## Searching among crystals of three elements for a given minimum direct gap

This section searches 8 crystals of three elements for a crystal with a minimum direct gap of 5.84 eV, to within 0.20 eV. Each candidate in turn is calculated in VASP 6.6.1 with TPSS. The crystal structures had been relaxed beforehand with PBEsol. The table below lists the mean atomic mass of each candidate, which is already known.

```
candidate        mean atomic mass (u)
Sc5InN6 (P2/m)                   35.3
Ag5PS4 (Cmc2_1)                  69.9
Na3Li2F5 (R-3m)                  17.8
Sn4Se3S5 (Cm)                    72.7
Li8PbO6 (R-3)                    23.9
ScBiO3 (R3m)                     60.4
InAg7O4 (P2/m)                   77.8
LuNbO4 (P-4m2)                   55.3
```

Previous results for crystals of three elements indicate that a higher mean atomic mass mostly comes with a smaller minimum direct gap. Candidates are chosen with this in mind.

1. Calculated first, LuNbO4 has a minimum direct gap of 2.08 eV.
2. Below the target as it is, this result calls for a crystal with a lower mean atomic mass. The choice falls on Na3Li2F5, with 17.8 u, which gives 7.25 eV.
3. The linear estimate from the last two results is a mean atomic mass of about 28.0 u. Closest to this among those left is Li8PbO6 at 23.9 u, giving 2.84 eV.

No further candidate remains whose mean atomic mass lies between 17.8 u and 23.9 u, the range in which the results so far and the rule of the search locate a crystal with 5.84 eV. The best approach to it was made by Na3Li2F5, at 7.25 eV, and the search is concluded.